Here the search runs over crystals, not settings: 10 crystals that contain oxygen, each calculated in turn with LDA in VASP 6.6.1, until one has a mean nearest-neighbour distance of 2.05 Å within 0.02 Å. The mean atomic mass of every candidate is already known:

<table>
<tr><th>candidate</th><th>structure</th><th>mean atomic mass (u)</th></tr>
<tr><td>CuBiSO</td><td>P4/nmm</td><td>80.15</td></tr>
<tr><td>SnO2</td><td>CdI2 type</td><td>50.24</td></tr>
<tr><td>Al2O3</td><td>R-3</td><td>20.39</td></tr>
<tr><td>BaNaZr2O6</td><td>P4/mmm</td><td>43.88</td></tr>
<tr><td>NbInPb2O6</td><td>P4/mmm</td><td>71.81</td></tr>
<tr><td>MgHfAl2O6</td><td>R32</td><td>35.28</td></tr>
<tr><td>LuAlO3</td><td>R32</td><td>49.99</td></tr>
<tr><td>ZrTiPb2O6</td><td>Amm2</td><td>64.95</td></tr>
<tr><td>SrPbO2</td><td>P4mm</td><td>81.70</td></tr>
<tr><td>NaNbO3</td><td>P4/mbm</td><td>32.78</td></tr>
</table>

Among crystals that contain oxygen, a higher mean atomic mass mostly goes with a larger mean nearest-neighbour distance, according to earlier results. This helps us choose.

We start with SnO2. Its mean nearest-neighbour distance comes out as 2.09 Å. Since the value is too high, the next candidate has a lower mean atomic mass: BaNaZr2O6 with 43.88 u, giving 2.23 Å. BaNaZr2O6 does not follow the rule of thumb, since its result is further from the target. So mean atomic mass is only a rough guide, and the search continues. To come down, we choose Al2O3, whose mean atomic mass is lower, at 20.39 u. Its result is 1.84 Å. A straight line through the last two results puts the target at a mean atomic mass of about 33.04 u. Of the crystals left, NaNbO3 (32.78 u) comes nearest, and it gives 2.06 Å. This is the crystal we were looking for.